## Tuning the mean nearest-neighbour distance of W2TeSe2S (P3m1) through the biaxial strain in the (0001) plane

In this section I look for the biaxial strain in the (0001) plane that brings the mean nearest-neighbour distance of W2TeSe2S (P3m1) to 2.5522 Å, within 0.0008 Å, with calculations done in Quantum ESPRESSO at the rev-vdW-DF2 level. Only the settings -0.8, 0, +0.8 and +1.6 % were available for the runs.

Starting at 0 %, the calculation returns 2.5413 Å. It is known that stretching a crystal usually moves its atoms apart. As the current value was too low, this pointed towards +0.8 %, and that run returned 2.5465 Å. According to a straight line through the last two points, the target lies at about +1.68 %. The nearest setting that can be used is +1.6 %, which gives 2.5519 Å. This meets the target of 2.5522 Å within the tolerance, which brought the search to an end.